Among 9 crystals of space group P-6m2, one with a Fermi velocity of 5.0 ×10⁵ m/s (tolerance 0.1 ×10⁵ m/s) is sought. Each candidate is calculated separately, LDA in Quantum ESPRESSO.

Already available for all candidates is the mean atomic mass:

| candidate | mean atomic mass (u) |
|---|---|
| HfTaN2 | 97 |
| HfMoN2 | 76 |
| CrBC | 25 |
| Ru3Mo | 100 |
| SnPbBi2 | 186 |
| BSbN2 | 40 |
| TiTaN2 | 64 |
| ZnGeN2 | 42 |
| ZrHfN2 | 74 |

Among crystals of space group P-6m2, a higher mean atomic mass has mostly gone with a higher Fermi velocity in earlier results. The search uses this to pick candidates.

Run 1, HfMoN2: 3.0 ×10⁵ m/s. Too low, so a crystal with a higher mean atomic mass is next: SnPbBi2 (mean atomic mass 186 u). It gives 7.2 ×10⁵ m/s. To bring the value down, Ru3Mo is chosen for its lower mean atomic mass (100 u). Result: 4.9 ×10⁵ m/s. This crystal meets the target within the tolerance. The search stops here.